The question is at which share of Si replaced by Al the lattice parameter a of LaIrSi3 (I4mm) reaches 4.249 Å, within 0.002 Å. I answered it with PET-OMAD-S calculations in UPET 0.3.1. The settings available to me are 0, 3.7, 6.67 and 16.67 %, and nothing in between.

The first run, at 0 %, gives 4.242 Å. Since the first run already used a setting at the end of the range, there was nowhere to go but back. Its value had been too low. I moved to 6.67 %. That run gives 4.257 Å. A straight line through the last two runs reaches the target at about 3.1 %. The nearest available setting is 3.7 %, which gives 4.250 Å. That result meets the target within the tolerance. No further runs are needed.